Which of 16 crystals that contain aluminium has a formation energy of -2.99 eV/atom, within 0.10 eV/atom? I worked through them one at a time with MACE-MPA-0 calculations in MACE 0.3.16.

From earlier calculations I already had the mean nearest-neighbour distance of each candidate:

| candidate | structure | mean nearest-neighbour distance (Å) |
|---|---|---|
| LaScAl2O6 | P4/mmm | 2.00 |
| Al5Cu3Ru2 | C2/m | 2.51 |
| Al4Sb2AsP | I-4 | 2.47 |
| LuAl2BiO6 | P4/mmm | 2.01 |
| ZnAlSeN | R3m | 2.10 |
| Al3Ga5As4P4 | R3m | 2.42 |
| BaHfAl2O6 | I-42m | 2.04 |
| TiAl8CoNi4 | P2/m | 2.45 |
| CrAlMoC | P6_3mc | 2.17 |
| Ti3AlRh4 | Im-3m | 2.66 |
| AlPt | R-3m | 2.63 |
| Al4GaAs3P2 | I-4m2 | 2.43 |
| ScAl2BiO6 | R3 | 1.97 |
| Al2SiO5 | Cmcm | 1.79 |
| Al3Ru2 | I4/mmm | 2.55 |
| Sc2AlInN4 | I4/mmm | 2.16 |

Earlier results for crystals that contain aluminium suggest that the formation energy is mostly higher when the mean nearest-neighbour distance is larger. That guided my choice. I began with Al3Ga5As4P4. Its formation energy comes out at -0.45 eV/atom. With the value too high, the next candidate is Al2SiO5, with a smaller mean nearest-neighbour distance (1.79 Å). It yields -3.00 eV/atom. This crystal is the one I was searching for.